Searching crystals of space group Cm for a given longitudinal speed of sound

The task is to find, among 11 crystals of space group Cm, one whose longitudinal speed of sound is 6.4 km/s to within 0.1 km/s. Each candidate is calculated separately with PET-MAD-S 1.6 in UPET 0.3.1. Each candidate's mean atomic mass is already available, as the table shows.

| candidate | mean atomic mass (u) |
|---|---|
| Zn3Al3Sb2AsSe3 | 69 |
| BaMgCl2F2 | 45 |
| Si11Ge | 32 |
| Al4Sb2AsP | 57 |
| GaInB2Sb4 | 87 |
| Mg3Zn3Se5S | 58 |
| AlGa3P2N2 | 41 |
| Ge2Pb2TeSe3 | 116 |
| Al6SbAs3P2 | 48 |
| CaMg2CdS4 | 41 |
| ZrHfTi2N4 | 53 |

For crystals of space group Cm, earlier results show that mean atomic mass and longitudinal speed of sound mostly move in opposite directions: a higher mean atomic mass usually means a lower longitudinal speed of sound. The choice follows from this.

1. The search starts with ZrHfTi2N4, which gives 7.2 km/s.
2. To bring the value down, we pick a crystal whose mean atomic mass is higher: Mg3Zn3Se5S, at 58 u. The result is 4.6 km/s.
3. Since the value is too low, we choose Al4Sb2AsP, whose mean atomic mass is lower, at 57 u. Its result is 5.3 km/s.

The search therefore ends without a match. Taken together, the results so far and the rule that guided the search place the mean atomic mass of the wanted crystal between 53 u and 57 u, yet none of the untried candidates falls in that range. The nearest value came from ZrHfTi2N4, at 7.2 km/s. This conclusion rests on three runs.